Looking through crystals of space group P4mm that contain rhodium for the target mean nearest-neighbour distance

We go through 12 crystals of space group P4mm that contain rhodium one at a time, computing the mean nearest-neighbour distance with PBE in VASP 6.6.1, until one lands within 0.005 Å of 2.569 Å. Known beforehand for all candidates, the mean atomic mass is:

<table>
<tr><th>candidate</th><th>mean atomic mass (u)</th></tr>
<tr><td>TiAlRhIr</td><td>92.49</td></tr>
<tr><td>NbAlRhRu</td><td>80.97</td></tr>
<tr><td>Al4NiRhIr2</td><td>81.75</td></tr>
<tr><td>TiAlCuRh</td><td>60.33</td></tr>
<tr><td>Ti3Al3RhRu5</td><td>69.40</td></tr>
<tr><td>Al2CuRh</td><td>55.10</td></tr>
<tr><td>PtRhRu2</td><td>125.03</td></tr>
<tr><td>Al3NiRhIr</td><td>72.46</td></tr>
<tr><td>Al3NiRhRu</td><td>57.27</td></tr>
<tr><td>Al3NiPtRh</td><td>72.94</td></tr>
<tr><td>RhBiSO2</td><td>75.19</td></tr>
<tr><td>TiAlNiRh</td><td>59.11</td></tr>
</table>

The choice follows a trend from earlier results: in crystals of space group P4mm that contain rhodium, the mean atomic mass and mean nearest-neighbour distance mostly rise together, so a higher mean atomic mass points to a larger mean nearest-neighbour distance.

We begin the search at PtRhRu2, which yields 2.669 Å. Too high. We pick TiAlRhIr with a lower mean atomic mass of 92.49 u and obtain 2.650 Å. The result lies above the target. Next is NbAlRhRu, whose mean atomic mass is lower (80.97 u), and it yields 2.631 Å. Above target, so a lower mean atomic mass is next: Al3NiRhIr (72.46 u) gives 2.561 Å. A straight line through the last two results puts the target at a mean atomic mass of about 73.43 u. Of the candidates left, Al3NiPtRh comes nearest (72.94 u) and gives 2.567 Å. This crystal is the one the search looks for, so it stops here.